The task was to find the pressure that brought the band gap of Na3TaNb2O9 (P-3m1) to 1.812 eV, within 0.008 eV. Each run was a PBE calculation done in VASP 6.6.1. We restricted ourselves to 0, 5, 10 and 15 GPa, because no calculations could be carried out at any other setting.

At 15 GPa, the first calculation gave 1.972 eV. We had started at one end of the range, and the result there was already too high. Because no setting lay further out on that side, the search could only continue in the other direction. The next run used 5 GPa and returned 1.872 eV. From the last two points, a straight line gave about −1.0 GPa for the target. The nearest available setting was 0 GPa. It gave 1.813 eV. This met the target of 1.812 eV within the tolerance, so we stopped.